This section searches 10 crystals of space group Pm for a minimum direct gap of 1.5 eV, with a tolerance of 0.1 eV. We compute the minimum direct gap of one candidate after another with PBEsol in Quantum ESPRESSO 7.5.

The table below lists the formation energy for every candidate, taken from earlier calculations.

```json
[
  {"candidate": "Mg4Se3S", "formation energy (eV/atom)": -1.265},
  {"candidate": "Al4Ga4SbAs7", "formation energy (eV/atom)": -0.335},
  {"candidate": "Al5GaP6", "formation energy (eV/atom)": -0.548},
  {"candidate": "AlGa2InAs4", "formation energy (eV/atom)": -0.302},
  {"candidate": "AlGaAsP", "formation energy (eV/atom)": -0.422},
  {"candidate": "B8PN7", "formation energy (eV/atom)": -0.990},
  {"candidate": "NaAuH2S2", "formation energy (eV/atom)": -0.332},
  {"candidate": "AlGaIn2As4", "formation energy (eV/atom)": -0.268},
  {"candidate": "Al5GaAs6", "formation energy (eV/atom)": -0.414},
  {"candidate": "Al5GaN6", "formation energy (eV/atom)": -1.329}
]
```

The choice of the next candidate follows a trend seen in earlier results for crystals of space group Pm: a higher formation energy mostly comes with a smaller minimum direct gap.

We begin with Al5GaAs6, which gives 1.3 eV.

The value lies below the target. We therefore choose Al5GaP6, with a lower formation energy of −0.548 eV/atom, and obtain 1.5 eV.

With this crystal the search reaches its goal. It takes two runs in all.